# Finding the pressure that gives Al2In (I4/mmm) a target density

We looked for the pressure that brings the density of Al2In (I4/mmm) to 5.23 g/cm³ (tolerance 0.04 g/cm³), calculating with LDA in SIESTA. The settings open to us are limited to 0, 4, 8 and 12 GPa.

The first run, at 0 GPa, gives 4.96 g/cm³. So far the result is too low, and pressure raises the density. That points to 4 GPa, which gives 5.25 g/cm³.

That is within the tolerance of the target, so the search stops here. An interpolation puts exactly 5.23 g/cm³ at about 3.72 GPa.